## A crystal with a set shear modulus, sought among crystals of three elements

We look among 12 crystals of three elements for one with a shear modulus of 94 GPa, within 3 GPa. The candidates are calculated one after the other with SevenNet-0, using SevenNet 0.13.0.

The table below lists the mean nearest-neighbour distance of each candidate, taken from earlier calculations.

```
candidate     structure  mean nearest-neighbour distance (Å)
Mn3CdGe2         P6/mmm                                2.513
Co3PdIr            P2/m                                2.503
MgCo7O8            P3m1                                1.985
NbAlO4             Pbcn                                1.903
In4BiAs3          P-43m                                2.735
LiMgBi     half-Heusler                                2.862
Co3IrSi8           Cmmm                                2.323
Fe2Co3Ni3          P4mm                                2.479
GaBiO3         P6_3/mmc                                2.046
Nb3VC4            Pm-3m                                2.221
Li4TiNb3          Im-3m                                2.683
SiGeO4             P2_1                                1.671
```

The choice is guided by earlier results for crystals of three elements, in which those with a larger mean nearest-neighbour distance mostly have a lower shear modulus.

First, Li4TiNb3 is calculated, giving 22 GPa. As the result lies below the target, the next choice is NbAlO4, with a smaller mean nearest-neighbour distance of 1.903 Å. It gives 96 GPa. This crystal is therefore the one we were looking for, and no further candidates need checking.